## Searching over biaxial strain in the (001) plane for a target volume per atom in Ba2TiSnO6 (P4/mmm)

The task is to find the biaxial strain in the (001) plane at which Ba2TiSnO6 (P4/mmm) has a volume per atom of 13.23 Å³. A result within 0.01 Å³ counts. We use rigid-ion Morse in LAMMPS 22 Jul 2025. The available settings are -1.5, -1, -0.5 and 0 %. No values in between can be computed here.

We begin with a run at 0 %. It returns 13.44 Å³. We are too high at the moment. Recall that stretching a crystal usually gives it more volume. This points us to −0.5 %, which gives 13.37 Å³. Fit a straight line to the last two points. The target falls at roughly −1.50 %. So we run at −1.5 %, the nearest setting. We get 13.23 Å³. This is close enough to the target of 13.23 Å³. We stop here.